## Finding the biaxial strain in the (001) plane at which NbH (I4/mmm) reaches a wanted mean nearest-neighbour distance

I want the biaxial strain in the (001) plane at which NbH (I4/mmm) has a mean nearest-neighbour distance of 1.9083 Å, to within 0.0030 Å. To find it, I run PBEsol calculations in CP2K 2026.2. I can only carry out calculations at -1.5, -0.75, 0, +0.75 and +1.5 % and at no other setting.

My first calculation is at 0 %, and the result is 1.9336 Å.

Since the result is too high and a single run shows no direction, I add a run at -1.5 %. It yields 1.9710 Å.

From the last two points, a straight line gives roughly +1.01 %. The closest setting I can use is +0.75 %, and it gives 1.9191 Å.

I draw a straight line through the last two results. It meets the target near +1.22 %, so I run at +1.5 %, the closest setting, and get 1.9076 Å.

This is within the tolerance, so the search ends here after four runs.